**Finding the biaxial strain in the (110) plane at which InP (zinc blende) reaches the wanted strain normal to the plane**

This report tracks a search for the biaxial strain in the (110) plane that brings the strain normal to the plane of InP (zinc blende) to -1.241 % within 0.100 %, using PBEsol in VASP. Only the settings -2, -1, +1 and +2 % are available for runs.

We start at -2 % and obtain 1.532 %. It is known that a crystal that is stretched in a plane usually gets thinner across it. With the value too high, the next setting is -1 %, and it gives 0.735 %.

The last step went the right way but not far enough, so the next run is at +2 %, further on. It gives -1.304 %. The result meets the target of -1.241 % within tolerance, and the search is complete. By interpolation, the value would be exactly -1.241 % at about +1.91 %.

All runs described above, in the order made:

```
strain (%)	normal strain (%)
-2	1.532
-1	0.735
2	-1.304
```